# Matching a wanted degree of spin polarisation near the Fermi level within a set of crystals of three elements

The target is a degree of spin polarisation near the Fermi level of 28 %, within 3 %. There are 9 crystals of three elements to choose from. Each is calculated in turn with LDA in SIESTA. These calculations start from structures relaxed with a different method, rVV10. All candidates have a known mean atomic mass. The table gives these values.

\begin{tabular}{lrr}
\hline
candidate & structure & mean atomic mass (u) \\
\hline
Pt2MoS6 & C2/m & 75.39 \\
Mn2Pb2Te5 & P-3m1 & 129.14 \\
IrMoSe4 & P2/m & 100.68 \\
CrPS3 & C2/m & 35.83 \\
MnPSe3 & C2/m & 64.56 \\
VPt2S6 & C2/m & 70.38 \\
Cr2Pb2Te5 & P-3m1 & 128.49 \\
V2Pb2Te5 & P-3m1 & 128.25 \\
CoPd5I2 & I4/mmm & 105.60 \\
\hline
\end{tabular}

We choose candidates using a trend in earlier results for crystals of three elements. In these, the degree of spin polarisation near the Fermi level is mostly higher when the mean atomic mass is higher.

We start with Cr2Pb2Te5, which gives 65 %.

The value exceeds the target. Pt2MoS6, whose mean atomic mass is lower at 75.39 u, is calculated next. It gives 33 %.

A straight line through the last two points suggests a mean atomic mass of about 67.09 u. The candidate left that comes nearest is MnPSe3, with 64.56 u. It gives 27 %.

This crystal is the one we looked for. The search ends here.